**On the share of Hf replaced by Ti required for a chosen volume per atom in ZrHf3O8 (I-42m)**

At which share of Hf replaced by Ti does the volume per atom of ZrHf3O8 (I-42m) come to 11.17 Å³, within 0.04 Å³? This question is addressed by PBE calculations performed with GPAW. Runs are available exclusively at 0, 33.3, 66.7 and 100 %, and no intermediate settings were examined.

An initial run at 66.7 % yields 10.91 Å³. As the result lies below the target and the direction of change is not yet known, a second calculation is carried out at 100 %. It gives 10.53 Å³. A linear estimate based on the last two runs places the target near 44 %. The closest setting available is 33.3 %, which yields 11.18 Å³. Agreement with 11.17 Å³ is thus achieved within the tolerance, concluding the search after three runs.